Screening films that contain sulfur for a chosen ionisation energy

The task is to find, among 9 films that contain sulfur, a crystal with an ionisation energy of 4.43 eV, give or take 0.06 eV. We compute the candidates one by one with PBEsol in GPAW. The structures were relaxed beforehand with r2SCAN.

For each candidate, the band gap is known from earlier calculations:

| candidate | crystal structure | film | band gap (eV) |
|---|---|---|---|
| Pb2SeS(110) | P4/mmm | 12.0 Å | 1.181 |
| KBiS2(10-10) | R-3m | 7.2 Å | 0.163 |
| Cd3Se2S(100) | Imm2 | 4.3 Å | 2.154 |
| ZrSeS(110) | Imma | 10.7 Å | 0.553 |
| YTlS2(11-20) | R-3m | 4.0 Å | 2.430 |
| Zn2BeTeS2(010) | Imm2 | 5.9 Å | 1.102 |
| InTlS2(100) | I4/mcm | 7.7 Å | 1.279 |
| PbSnS2(010) | Amm2 | 8.2 Å | 1.053 |
| Zn2CdS3(100) | Cmc2_1 | 11.9 Å | 2.150 |

We use a trend from earlier results for films that contain sulfur: where the band gap is larger, the ionisation energy is mostly higher. We start with YTlS2(11-20), which gives 5.49 eV. This is too high, so we pick a crystal with a smaller band gap: InTlS2(100), at 1.279 eV. It gives 5.97 eV. InTlS2(100) does not follow the rule of thumb and lands further off. The band gap is not the whole story. We go on. Since the result is too high, the next candidate has a smaller band gap: KBiS2(10-10), at 0.163 eV, giving 4.40 eV. This is the crystal we wanted. We stop here.